Selecting among crystals that contain manganese by their maximum zone-centre phonon frequencies without LO shift

This search targets a maximum zone-centre phonon frequency without LO shift of 168.2 cm⁻¹ (within 7.0 cm⁻¹) among 13 crystals that contain manganese. I calculate candidates one by one with SevenNet-0 in SevenNet. I use the known mean atomic mass of the candidates, given below, to guide the search.

```
candidate	mean atomic mass (u)
Nb2MnCoSb2 (R3m)	90.53
BaLaMn2Sb4 (I4mm)	109.14
TaMnMoP3 (R3)	70.79
Sr2Mn2ZnAs3 (I4mm)	71.91
MnCo9PtRu (P3m1)	73.46
KMnCuN2 (P-4m2)	37.12
MnCu3 (Cmmm)	61.39
NbMnFe4 (P6_3mc)	61.87
Mn2FeCo (P4/mmm)	56.16
MnFePd5Pt (Pmmm)	104.75
Ti3Mn (Cu3Au type)	49.63
MnFe5 (C2/m)	55.69
BaMnIrAs2 (I-4m2)	106.87
```

Among crystals that contain manganese, a higher mean atomic mass has mostly gone with a lower maximum zone-centre phonon frequency without LO shift in earlier results, and I rely on this to choose among the candidates.

I start with MnCu3, whose maximum zone-centre phonon frequency without LO shift comes out as 259.5 cm⁻¹.

Too high. A crystal with a higher mean atomic mass comes next, namely Nb2MnCoSb2 at 90.53 u, which gives 229.2 cm⁻¹.

The value lies above the target, so I select BaLaMn2Sb4, with a higher mean atomic mass of 109.14 u. I find 155.4 cm⁻¹.

Drawing a straight line through the two most recent results, I place the target at a mean atomic mass of about 105.91 u. Among those left, BaMnIrAs2 (106.87 u) lies nearest and gives 207.3 cm⁻¹.

For a target of 168.2 cm⁻¹, the results so far narrow the expected mean atomic mass to the interval from 106.87 u to 109.14 u. None of the untried candidates lies within this interval, and the search therefore ends without a hit. The best result, obtained for BaLaMn2Sb4, was 155.4 cm⁻¹.